For a set of 9 crystals that contain nitrogen, the task is to find one with an electronic permittivity of 4.408, within 0.100. Candidates are calculated one by one with PBEsol in VASP 6.6.1.

Earlier calculations give the following values of band gap for the candidates.

```
candidate           band gap (eV)
TlNO3 (R3m)                   3.0
TiSiGe2N4O2 (P1)              2.7
Mg3Zn3W2N8 (Pm)               3.0
TiNbNO3 (P2_1)                2.0
YScAl2N4 (P-42m)              1.7
CuSeCN (R3m)                  1.8
ScGaInBN4 (P2/m)              1.3
Sc2Al3InN6 (P-3m1)            1.1
Ba2HN (P-3m1)                 1.4
```

For crystals that contain nitrogen, earlier results show that a larger band gap mostly goes with a lower electronic permittivity, and the choice of candidates followed this trend. For the first candidate, CuSeCN, the result is 5.017. Since the value is too high, the next candidate is TiNbNO3, with a larger band gap of 2.0 eV. Its result is 9.039. TiNbNO3 moves the result away from the target instead of closer, so other factors besides the band gap matter. The search goes on. Since the value is too high, the next candidate is TlNO3, with a larger band gap of 3.0 eV. Its result is 3.264. A straight line through the last two results puts the target at a band gap of about 2.8 eV. Of the remaining candidates, TiSiGe2N4O2 comes nearest (2.7 eV), and it gives 4.387. TiSiGe2N4O2 reaches the target with 4.387, and the search stops after four runs.